Among 11 films that contain titanium, we look for a density of states near the Fermi level of 0.63 states/eV per atom, within 0.03 states/eV per atom. Calculations with PBEsol in GPAW test the candidates one after another. Each candidate has a known mean nearest-neighbour distance. These values come from earlier calculations and are listed below.

```
candidate      crystal structure                    film  mean nearest-neighbour distance (Å)
TiSiGe(010)               P2_1/c                   9.8 Å                                2.515
TiTaC2(10-10)               R-3m                   5.4 Å                                2.015
TiMoN(110)                I4_1md                   4.4 Å                                1.953
Ti2SiGe3(001)               P2/c                   6.5 Å                                2.587
TiAl(110)                   Pmmm                   4.7 Å                                2.678
TiGaNiRu(110)               P4mm                   6.5 Å                                2.492
TiTa2VC4(010)               C2/m                   7.7 Å                                2.068
TiMnGa2(110)                Pmmm                   6.6 Å                                2.617
TiPtSi2(100)              Pmn2_1                   8.0 Å                                2.499
TiMoSi(001)                    –  7 Å, Mo at the surface                                2.552
LaMgTi2(111)                   –  9 Å, Ti at the surface                                2.940
```

Among films that contain titanium, a larger mean nearest-neighbour distance mostly goes with a higher density of states near the Fermi level. Earlier results show this. We use it to pick the next candidate.

1. The search begins with TiAl(110). It gives 1.33 states/eV per atom.
2. That is too high. So a crystal with a smaller mean nearest-neighbour distance comes next: TiTaC2(10-10), whose mean nearest-neighbour distance is 2.015 Å. It gives 0.64 states/eV per atom.

This is within the tolerance. It is the crystal we were looking for.